We set out to find which of 13 crystals of space group P3m1 has a minimum direct gap of 2.594 eV, within 0.070 eV, calculating the minimum direct gap with PBEsol+D3 in GPAW for one candidate at a time. The structures used here were relaxed beforehand with PBE.

The table below gives the mean atomic mass of each candidate, which was known before the search began.

```
candidate  mean atomic mass (u)
Zn2CdHgS4                 71.50
GaAlSb2                   85.06
MgSiN2                    20.10
GaAlN2                    31.18
Zn7HgS8                   57.17
Mg2BeAsP                  32.70
MgZn7S8                   46.15
AlGa5As6                  68.76
AlGa5P6                   46.79
AlGa5N6                   38.30
Mg2CdAsP                  53.38
GaAlAs2                   61.64
AlIn2AsP2                 65.58
```

Among crystals of space group P3m1, a higher mean atomic mass has generally gone together with a smaller minimum direct gap in earlier results, so the search was steered accordingly.

Our starting point was Zn7HgS8, for which the calculation gave 1.436 eV.

With the value below the target, we moved to GaAlN2, whose mean atomic mass of 31.18 u is lower, and found 2.633 eV.

With this result the sought crystal had been found, and no further candidates were examined.